## Screening films that contain tellurium for a chosen electron affinity

We search 12 films that contain tellurium for one with an electron affinity of 3.836 eV, within 0.050 eV. Each candidate is calculated separately with HSE06 in VASP. The structures were relaxed beforehand with PBE.

Earlier calculations provide the following values of band gap for the candidates.

| candidate | crystal structure | film | band gap (eV) |
|---|---|---|---|
| SrCaTeS(11-20) | R3m | 11.0 Å | 2.437 |
| GeSn2Te2Se(11-20) | P3m1 | 8.7 Å | 1.107 |
| Al4TeC2S(11-20) | – | 7 Å, S at the surface | 1.820 |
| SnPb4Te4Se(100) | Imm2 | 9.1 Å | 1.165 |
| Mg4TeSe3(11-20) | R3m | 4.3 Å | 3.735 |
| MgTe2(111) | Pa-3 | 12.3 Å | 1.379 |
| Sc2GeTe3Se(010) | Imm2 | 8.8 Å | 1.229 |
| Zn2Hg2TeSe2S(11-20) | R3m | 10.7 Å | 1.589 |
| GeSnTeSe(11-20) | R3m | 8.5 Å | 1.174 |
| SnPb2Te2Se(10-10) | P-3m1 | 15.7 Å | 0.884 |
| Cd2TeSe(11-20) | P3m1 | 4.5 Å | 2.948 |
| Zn3Te2S(100) | I-4m2 | 4.2 Å | 2.752 |

For films that contain tellurium, those with a larger band gap mostly have a smaller electron affinity. We use this to choose the next candidate. For SrCaTeS(11-20), the first candidate, the electron affinity is 2.273 eV. Too low. Next is SnPb2Te2Se(10-10), whose band gap is smaller, at 0.884 eV. The result is 3.826 eV. That is the crystal we were after. The search ends.